# Finding the pressure that gives Pd (fcc) a target lattice parameter a

At which pressure does the lattice parameter a of Pd (fcc) reach 3.8444 Å, within 0.0020 Å? Calculations with PBEsol in VASP answer this. The available settings are 0, 2.5, 5 and 7.5 GPa. Runs at other settings are not possible.

Starting at 7.5 GPa, the result is 3.8298 Å. With the value too low, the search moves toward 5 GPa because pressure usually shortens the lattice parameters. That run gives 3.8432 Å. This is within the tolerance, so the search ends.